Which of 11 crystals of space group P422 has a lattice parameter c of 6.671 Å, within 0.080 Å? To answer this, we calculate the lattice parameter c of one candidate after another with MACE-MPA-0 in MACE 0.3.16. The table below gives the mean atomic mass of every candidate, which is known beforehand.

| candidate | mean atomic mass (u) |
|---|---|
| HfWTe8 | 138.3 |
| HfWS8 | 61.9 |
| ZrHfNb2O8 | 48.6 |
| ZrWTe8 | 129.6 |
| Ta8BC3 | 124.5 |
| TaNbSe8 | 90.6 |
| HfNbGe2O8 | 45.4 |
| TaNbTe8 | 129.5 |
| HfTi2NbO8 | 41.3 |
| HfTi2GeO8 | 39.6 |
| Ta8B3C | 124.3 |

Earlier results for crystals of space group P422 show that those with a higher mean atomic mass mostly have a larger lattice parameter c as well. This guides the choice of the next candidate.

1. We begin with ZrWTe8, for which the calculation gives 6.845 Å.
2. Since the value is too high, the next candidate should have a lower mean atomic mass. We choose Ta8B3C (124.3 u), which gives 5.024 Å.
3. This is too low, so a crystal with a higher mean atomic mass is taken next: TaNbTe8, with a mean atomic mass of 129.5 u. It gives 6.671 Å.

This crystal is therefore the one sought, and the search ends here.